The question here is at which biaxial strain in the (0001) plane the minimum direct gap of CaMgC2O6 (R-3) reaches 6.111 eV, within 0.004 eV. We answer it with r2SCAN calculations in VASP 6.6.1. The structures used here were relaxed beforehand with PBEsol. Only the following settings are available for runs: -3, -2, -1 and 0 %.

We start at 0 % and get 6.132 eV. With the first run at the end of the range already too high, every remaining candidate lies on one side. The workflow picks −2 % and obtains 6.084 eV. The last two results, joined by a straight line, point to about −0.9 %. Running at the nearest available setting, −1 %, gives 6.112 eV. The result falls within the tolerance, which completes the search.

All runs are summarised in the following table, kept in the order in which they ran.

| strain (%) | minimum direct gap (eV) |
|---|---|
| 0 | 6.132 |
| −2 | 6.084 |
| −1 | 6.112 |